The aim was to find, among 9 crystals that contain magnesium, a crystal whose formation energy is -0.502 eV/atom to within 0.030 eV/atom. Each candidate was calculated separately using PBEsol in GPAW. For each candidate, the mean nearest-neighbour distance from earlier calculations is as follows.

| candidate | mean nearest-neighbour distance (Å) |
|---|---|
| LiMgPt4 (P-6) | 2.7232 |
| MgPbSeS (P4/mmm) | 2.8446 |
| MgTl3 (P6_3/mmc) | 3.3074 |
| Li7Mg (P-6m2) | 3.0362 |
| Mg4In2SbAs (P4/mmm) | 3.0523 |
| MgCuBi (half-Heusler) | 2.7434 |
| KLiMgTe2 (I-4m2) | 2.9947 |
| MgZn2Se3 (Imm2) | 2.4595 |
| Mg2ZnPbTe4 (Cm) | 2.7278 |

As a guide, earlier results for crystals that contain magnesium suggest that a larger mean nearest-neighbour distance usually goes with a higher formation energy, and candidates are chosen on that basis.

The calculation for Li7Mg, the first candidate, gives -0.019 eV/atom. Since the result is above the target, I chose a crystal with a smaller mean nearest-neighbour distance, namely LiMgPt4 (2.7232 Å), which gave -0.493 eV/atom. With this result, the crystal sought has been found, after two runs.